Goal: the biaxial strain in the (110) plane that brings the mean nearest-neighbour distance of K2AgF4 (I4/mmm) to 2.272 Å, within 0.001 Å. Each run is a calculation with r2SCAN in VASP. For reference, the settings that can be run are -1.5, -0.75, 0, +0.75 and +1.5 %. Values in between cannot be computed directly.

First run: at 0 %, the value is 2.278 Å. So far the result is too high. It is known that stretching a crystal usually moves its atoms apart. That points to -1.5 % as the next setting, and it gives 2.267 Å. The straight line through the two latest points crosses the target at roughly -0.82 %. At -0.75 %, the nearest setting, the value is 2.272 Å. This lies within the tolerance of the target, so the search ends here.

The table below lists all runs described above, in the order in which they were made.

| strain (%) | mean nearest-neighbour distance (Å) |
|---|---|
| 0 | 2.278 |
| -1.5 | 2.267 |
| -0.75 | 2.272 |